I looked for the share of Hf replaced by Sc at which the mean nearest-neighbour distance of HfN (rock salt) hits 2.2442 Å (tolerance 0.0009 Å), using PBEsol in the unnamed plane-wave code. Runs are only available at 0, 25, 50, 75 and 100 %.

I started at 0 % and got 2.2509 Å. The value from the first run, at the edge of the available settings, is too high. That leaves one direction only, and 50 % gives 2.2337 Å. A linear estimate from the last two runs points to about 19 %, so I ran the nearest setting, 25 %: 2.2440 Å. Close enough to 2.2442 Å, so that ends the search after three runs.